## Selecting by change in volume per atom among point defects in crystals that contain selenium

The task is to identify, from 12 point defects in crystals that contain selenium, a crystal whose change in volume per atom equals -1.211 % within 0.200 %. I proceed candidate by candidate, calculating the change in volume per atom with r2SCAN+D3(BJ) in VASP.

The table below gives the distance to the site's neighbours for each candidate, as obtained in earlier calculations.

```json
[
  {"candidate": "ZrHf2Te3Se3", "crystal structure": "P3m1", "defect": "16.7% Cl", "mean distance to neighbours (Å)": 2.690},
  {"candidate": "ZrSn3Se8", "crystal structure": "P-3m1", "defect": "4.17% I", "mean distance to neighbours (Å)": 3.050},
  {"candidate": "HgSe", "crystal structure": "P3_221", "defect": "Bi-doped, cell of 24 atoms", "mean distance to neighbours (Å)": 2.754},
  {"candidate": "Ga8Se5S3", "crystal structure": "P3m1", "defect": "12.5% Si", "mean distance to neighbours (Å)": 2.392},
  {"candidate": "TaSn2Se4S2", "crystal structure": "P3m1", "defect": "Cl-doped, cell of 36 atoms", "mean distance to neighbours (Å)": 2.804},
  {"candidate": "HfPtSe2S2", "crystal structure": "Pm", "defect": "P-doped, cell of 24 atoms", "mean distance to neighbours (Å)": 2.567},
  {"candidate": "PtSe2", "crystal structure": "CdI2 type", "defect": "Pb-doped, cell of 27 atoms", "mean distance to neighbours (Å)": 2.752},
  {"candidate": "NbSe2", "crystal structure": "P-6m2", "defect": "P-doped, cell of 36 atoms", "mean distance to neighbours (Å)": 2.439},
  {"candidate": "Ga2TeSe", "crystal structure": "P6_3mc", "defect": "As-doped, cell of 32 atoms", "mean distance to neighbours (Å)": 2.441},
  {"candidate": "Ga3Se2S", "crystal structure": "P3m1", "defect": "As-doped, cell of 36 atoms", "mean distance to neighbours (Å)": 2.378},
  {"candidate": "ZrSnSe4", "crystal structure": "P-3m1", "defect": "Bi-doped, cell of 24 atoms", "mean distance to neighbours (Å)": 2.827},
  {"candidate": "Pt4Te3Se3S2", "crystal structure": "P3m1", "defect": "16.7% Cl", "mean distance to neighbours (Å)": 2.656}
]
```

Earlier results for point defects in crystals that contain selenium show that those with a larger distance to the site's neighbours mostly have a larger change in volume per atom. I use this to guide the choice of the next candidate.

The first candidate is Cl-doped TaSn2Se4S2, with a change in volume per atom of 1.247 %.

This is too high, so I turned to a crystal with a smaller distance to the site's neighbours: Pt4Te3Se3S2 with 16.7% Cl, whose distance to the site's neighbours is 2.656 Å. It gives 0.922 %.

Too high. The next choice is therefore As-doped Ga2TeSe, with a smaller distance to the site's neighbours of 2.441 Å. Its result is -1.390 %.

With this, I have found the crystal sought. The search took three runs.